Calculations with PET-OMAD-S in UPET were run on one candidate at a time to find which of 8 crystals of space group P4/mmm that contain lead had a Debye temperature of 117 K, within 3 K.

The following values of volume per atom, one per candidate, came from earlier calculations.

```
candidate  volume per atom (Å³)
LaAgPb5                  28.974
Li2GaPb                  18.499
LaSn2Pb                  27.594
Li2InPb                  20.202
Pb2TeS                   29.970
Li2AlPb                  18.401
LaSnPb2                  28.556
LaPdPb2                  25.229
```

Earlier results for crystals of space group P4/mmm that contain lead showed that those with a larger volume per atom mostly had a lower Debye temperature. This guided the choice of candidates. The search began with Li2GaPb, whose Debye temperature came out as 204 K. The value was too high. The search moved to a larger volume per atom with LaSnPb2 (28.556 Å³), which gave 118 K. The tolerance was met with this crystal, and the search ended.